We search 13 crystals of space group R3m for a Grüneisen parameter of 0.469, within 0.020. Candidates are calculated one by one with PBEsol in Quantum ESPRESSO. We already know the Debye temperatures from earlier calculations. They are:

| candidate | elastic Debye temperature (K) |
|---|---|
| ZnGeN2 | 535.3 |
| AlBSbN | 465.8 |
| AlBAsN | 704.5 |
| CdZnS2 | 270.8 |
| AlBAs2 | 468.7 |
| AlN | 917.0 |
| AlBN2 | 1070.0 |
| ZnBeS2 | 468.9 |
| CdHgS2 | 185.9 |
| YScN2 | 375.1 |
| GaInN2 | 456.6 |
| MgCdSe2 | 203.6 |
| AlBP2 | 689.6 |

In crystals of space group R3m, a higher Debye temperature tends to come with a larger Grüneisen parameter. Earlier results show this, and it steers the next pick. The first calculation, for CdZnS2, gives a Grüneisen parameter of 0.676. We need to come down, so we choose CdHgS2, whose Debye temperature is lower, at 185.9 K. This gives 0.419. Assuming a straight line through the last two results, the target lies at a Debye temperature of about 202.4 K. We pick MgCdSe2, whose Debye temperature of 203.6 K is closest, and get 0.466. This crystal fits. No further candidate is needed.